**The share of Se replaced by S at which ZnSe (zinc blende) reaches a desired volume per atom**

At which share of Se replaced by S does the volume per atom of ZnSe (zinc blende) reach 22.034 Å³, within 0.200 Å³? Calculations with r2SCAN in VASP answer this. We can compute the crystal only at 0, 33.3, 66.7 and 100 %.

Starting at 100 %, we get 19.537 Å³. The search starts at an extreme setting, and the value there is too low. That leaves only one direction to go. Setting 33.3 % comes next and yields 21.621 Å³. Still short of the target, we push on to 0 %, which returns 22.726 Å³. No setting meets the target. The neighbours 0 % and 33.3 % bracket 22.034 Å³, but both miss it by more than the tolerance allows. Of the two, 33.3 % comes closest with 21.621 Å³, and a straight line between them crosses the target near 21 %.